In this exercise, we search 12 crystals that contain hafnium for one with a formation energy of −0.73 eV/atom, to within 0.08 eV/atom. Each candidate is calculated separately with r2SCAN in GPAW. The following table shows the volume per atom for all candidates, known from earlier calculations.

| candidate | volume per atom (Å³) |
|---|---|
| HfWMoC2 (R3m) | 12.7 |
| ZrHfAl6 (Cmcm) | 17.1 |
| HfF2 (I4/mmm) | 12.3 |
| HfWN2 (P-3m1) | 10.9 |
| HfTiSi3Ge (C2) | 15.5 |
| HfZnO3 (R3c) | 11.6 |
| HfTiSiGe (Pm) | 16.5 |
| HfCrN2 (P-3m1) | 10.6 |
| HfSi3Se8 (C2/m) | 22.0 |
| ZrHfMo2N4 (Pmm2) | 10.9 |
| Hf3Nb3C4 (P3m1) | 14.3 |
| Zr2HfTiSi4 (Pmm2) | 17.3 |

Earlier results tell us something useful here: among crystals that contain hafnium, the formation energy is mostly higher when the volume per atom is larger. The choice of candidates follows this trend.

Our first run is for ZrHfAl6, which gives −0.49 eV/atom. The value is too high, so we choose HfTiSiGe, which has a smaller volume per atom of 16.5 Å³. The calculation gives −0.74 eV/atom. We are within the tolerance now, so the search stops here with this crystal after two runs.